Among 12 crystals that contain lead, one is sought whose volume per atom lies within 0.90 Å³ of 24.54 Å³. Each candidate is calculated in turn with r2SCAN in VASP 6.6.1.

The mean atomic mass of each candidate is already known and is listed below.

```
candidate	mean atomic mass (u)
CaTi2PbO6 (I-42m)	44
Ge9Pb (Imm2)	86
Zn2PbTe2Se (Cm)	112
AuPb (NiAs type)	202
CaPb2 (P6_3/mmc)	151
Ru4Si3Pb (R3)	87
SnPb3Te4 (R3m)	156
Rb2Pb3Bi (R-3m)	167
ZnPbSbAs (I2_12_12_1)	117
GeSn2Pb3 (Imm2)	155
Si3Ge5SnPb (P1)	77
RuPbBi2O6 (Pmm2)	82
```

Earlier work on crystals that contain lead shows that a higher mean atomic mass is mostly found together with a larger volume per atom, and this is used to direct the search.

1. SnPb3Te4 is calculated first, giving a volume per atom of 34.62 Å³.
2. This is too high, so a crystal with a lower mean atomic mass is taken next: Zn2PbTe2Se, with 112 u. It gives 30.79 Å³.
3. Too high. Moving to a lower mean atomic mass, the search takes Si3Ge5SnPb, whose mean atomic mass is 77 u, and obtains 24.32 Å³.

This crystal meets the target of 24.54 Å³, which concludes the search after three runs.